Which of 11 crystals of space group I422 has a formation energy of 0.11 eV/atom, within 0.02 eV/atom? The formation energy is determined for one candidate at a time with SIESTA using PBEsol.

Listed below is the known mean atomic mass of each candidate crystal.

```
candidate,mean atomic mass (u)
NiAuPb4,181
GaIn3Te4,116
Zr4CoAu,103
CoAuPb4,181
AlGaIn2Te4,105
Zr4CoCu,81
SrCaPd8Sn4,104
AgAuPb4,189
Zr4CoAg,89
HgPtPb4,204
MnRuSn4,105
```

The choice of candidates was guided by earlier results for crystals of space group I422, in which a higher mean atomic mass is mostly accompanied by a higher formation energy.

The search starts with GaIn3Te4, for which the calculation gives −0.23 eV/atom. As the result falls short of the target, the search turns to a crystal with a higher mean atomic mass, namely NiAuPb4 (181 u), and obtains 0.12 eV/atom. The crystal thus satisfies the requirement, and the search concluded after two runs.